We look for the pressure that brings the volume per atom of ZnHgSeS (P3m1) to 24.12 Å³ (tolerance 0.03 Å³), using r2SCAN in GPAW. Runs are possible only at 0, 0.5, 1 and 1.5 GPa.

A run at 1 GPa opens the search with 23.94 Å³. The current result is too low. It is known that pressure lowers the volume per atom. This points to 0 GPa, which gives 24.32 Å³. The linear estimate from the last two runs is about 0.53 GPa. We run at 0.5 GPa, the closest available setting, and get 24.12 Å³. That is within the tolerance. The search ends after three runs.